Calculations with HSE06@PBE in GPAW 26.7.0 are used to find the strain along [100] under uniaxial stress at which AlGa2N3 (Cm) has a band gap of 3.637 eV, within 0.010 eV. All structures had previously been relaxed using PBEsol. No settings other than -1.5, 0, +1.5 and +3 % can be used for runs.

A first run is made at 0 % and gives 3.899 eV. The value exceeds the target. Since the direction is not known from a single run, a second run is made at +1.5 %, giving 3.775 eV. A linear estimate from the last two runs places the target at about +3.2 %. The run is made at +3 %, the nearest available setting, and gives 3.642 eV. This is within the tolerance, and the search ends after three runs.